Which of 12 films that contain aluminium has an ionisation energy of 5.24 eV, within 0.05 eV? The ionisation energy is calculated for one candidate at a time with LAK in VASP 6.6.1. The crystal structures were relaxed beforehand with r2SCAN.

Earlier calculations give the following band gaps for the candidates.

| candidate | crystal structure | film | band gap (eV) |
|---|---|---|---|
| AlPO4(110) | C222_1 | 10.2 Å | 5.911 |
| Sc4AlN5(010) | Immm | 8.9 Å | 0.992 |
| AlAs(10-10) | wurtzite | 6.9 Å | 2.139 |
| Al5SbAs2P2(010) | Imm2 | 8.1 Å | 1.112 |
| AlGa2Sb2As(010) | Imm2 | 8.6 Å | 1.043 |
| AlN(110) | rock salt | 10.0 Å | 1.611 |
| Al3GaInP5(11-20) | R3m | 5.9 Å | 1.003 |
| AlIn2Sb3(11-20) | P3m1 | 9.1 Å | 1.123 |
| AlIn2As3(010) | Imm2 | 18.9 Å | 1.444 |
| AlSb(11-20) | wurtzite | 8.7 Å | 1.663 |
| AlAgO2(010) | Pna2_1 | 10.3 Å | 1.249 |
| Al2GaAs2P(11-20) | P3m1 | 7.9 Å | 1.738 |

Earlier results for films that contain aluminium show that those with a larger band gap mostly have a higher ionisation energy, which guides the choice of candidates.

Calculation begins with AlIn2Sb3(11-20), whose ionisation energy is 4.85 eV. Too low, so the search turns to a larger band gap, choosing AlN(110) (1.611 eV), which gives 4.72 eV. Contrary to the rule of thumb, AlN(110) departs further from the target, showing that band gap does not decide alone. To raise the result, AlAs(10-10), with a larger band gap of 2.139 eV, is calculated next: 5.70 eV. The last two results, joined by a straight line, point to a band gap near 1.891 eV. Among those left, Al2GaAs2P(11-20) at 1.738 eV is closest, and it gives 5.69 eV. Too high, so the search turns to a smaller band gap, choosing AlSb(11-20) (1.663 eV), which gives 5.25 eV. It is thus the crystal sought, found after five runs.